Which biaxial strain in the (100) plane gives TiPd (Pmma) a Fermi velocity of 4.54 ×10⁵ m/s, within 0.03 ×10⁵ m/s? We answer this with HSE12 calculations in the unnamed code. The answer has to come from a fixed set of settings, because runs are possible only at -1.2, 0, +1.2 and +2.4 %.

At 0 %, our first run yields 4.23 ×10⁵ m/s. That is too low, and one run does not show which way to go, so we try +2.4 %. It gives 3.94 ×10⁵ m/s. The change goes the wrong way. On the other side, at −1.2 %, we find 4.54 ×10⁵ m/s. With this value inside the tolerance, the search is complete after three runs.